The effective electron mass of crystals that contain germanium: a targeted screening

Which of 14 crystals that contain germanium has an effective electron mass of 0.36 mₑ, within 0.04 mₑ? We calculate the effective electron mass one candidate at a time with PW91 in SIESTA 5.4.2. All structures had previously been relaxed with PBE, a different method from the one used for the properties.

Values of the band gap from earlier calculations are available for all candidates and appear in the table that follows.

```
candidate,structure,band gap (eV)
HfGeO4,Cmmm,1.28
SiGeO4,P2_1,4.20
Ti3GeO8,Pmmm,1.23
Si9Ge5,Cm,0.58
ZrHfSiGeO8,I-4,4.09
Zn4SiGeSn2N8,P1,1.30
HfGeO4,P-4m2,0.87
Si2Ge3PbN8,Pm,1.24
In2Cd3GeO8,Cm,0.30
Si4GeSn,Imm2,0.36
Hf2SiGeO8,I-4,4.32
SiGeO4,F-43m,3.99
Zr2HfGe3O9,P-3m1,1.90
Ge2N2O,Cmc2_1,2.43
```

Earlier results for crystals that contain germanium show that those with a larger band gap mostly have a larger effective electron mass, and this guided the choice of candidates. The first candidate is Si9Ge5, whose effective electron mass comes out as 0.25 mₑ. Since the result lies below the target, we turn to a crystal with a larger band gap, namely HfGeO4 (P-4m2) (0.87 eV), which yields 0.23 mₑ. The result for HfGeO4 (P-4m2) moved away from the target, against the rule of thumb, so the band gap is not all that counts. The search continues. With the result too low, the search moves to Zn4SiGeSn2N8, whose band gap of 1.30 eV is larger, and obtains 0.15 mₑ. Against the rule of thumb, the step to Zn4SiGeSn2N8 moved the result away from the target. The band gap is therefore not all that matters, and we carry on. To raise the result, we choose a crystal with a larger band gap, Ge2N2O at 2.43 eV, which gives 0.33 mₑ. Since this result lies within the tolerance, the crystal is the one sought, and no further candidates were needed.